A search for a target mean nearest-neighbour distance of Cu2AgAuSn2 (I4mm) by adjusting the biaxial strain in the (100) plane

Calculations with PBE in GPAW are used to find the biaxial strain in the (100) plane at which Cu2AgAuSn2 (I4mm) has a mean nearest-neighbour distance of 2.705 Å, to within 0.002 Å. The choice is limited to -1, 0, +1 and +2 %, because runs were possible only at these settings.

A first run at +1 % results in 2.735 Å.

Up to this point the value was too high. It is known that stretching a crystal usually moves its atoms apart, so the search moved to −1 % and obtained 2.706 Å. This is within the tolerance, so the search ended after two runs.